Which share of Ga replaced by In brings the maximum zone-centre vibration frequency of AlGa3O6 (R3) to 620.6 cm⁻¹, give or take 4.0 cm⁻¹? The answer comes from PBE calculations in VASP. At present, the runs are limited to 0, 33.3, 66.7 and 100 %.

First, at 66.7 %: 629.3 cm⁻¹.

One run cannot show the direction, and this one came out too high. The next run, at 100 %, gives 607.0 cm⁻¹. The search ends without a match. Results for the neighbouring settings 66.7 % and 100 % enclose the target of 620.6 cm⁻¹, yet both fall outside the tolerance. Of the two, 66.7 % comes closest, at 629.3 cm⁻¹. Linear interpolation places the target at about 80 %.